Which of 12 crystals that contain tungsten has an elastic constant C33 of 315 GPa, to within 20 GPa? The elastic constant C33 is obtained candidate by candidate from SevenNet-0 calculations in SevenNet 0.13.0.

From earlier calculations, the candidates have the following values of formation energy.

| candidate | structure | formation energy (eV/atom) |
|---|---|---|
| TaCo3Rh3W | P-4m2 | -0.256 |
| ZrHfW2N4 | P-3m1 | -0.846 |
| Ti4W2CN | P-3m1 | -0.720 |
| CoCuW8Si2 | P422 | -0.093 |
| TaCo6W | P4/mmm | -0.136 |
| HfWC | P3m1 | -0.449 |
| V2CrWN4 | P-3m1 | -0.722 |
| ZrWC | P3m1 | -0.383 |
| CrW2MoN4 | P3m1 | -0.386 |
| MnFe4W | P6_3mc | -0.045 |
| TaWCN | P3m1 | -0.293 |
| Co3W3Si2Ge | P-6 | -0.323 |

Earlier calculations on crystals that contain tungsten indicate that formation energy and elastic constant C33 mostly move in opposite directions: a higher formation energy usually accompanies a lower elastic constant C33. The candidates are chosen accordingly.

For the first candidate, Ti4W2CN, the calculation gives 348 GPa. This is too high, so a crystal with a higher formation energy is taken next: HfWC, whose formation energy is -0.449 eV/atom. It gives 423 GPa. Against the expected trend, HfWC gives a result further from the target. The formation energy is evidently not the only factor, and the search goes on. As the result exceeds the target, the next candidate has a higher formation energy. This is TaWCN, at -0.293 eV/atom, which gives 559 GPa. With TaWCN, the result moves away from the target, which shows that the formation energy is not all that counts. The search is continued. Since the result is too high, MnFe4W is chosen next for its higher formation energy (-0.045 eV/atom). Its calculation yields 304 GPa. This crystal thus meets the target of 315 GPa within the tolerance and ends the search after four runs.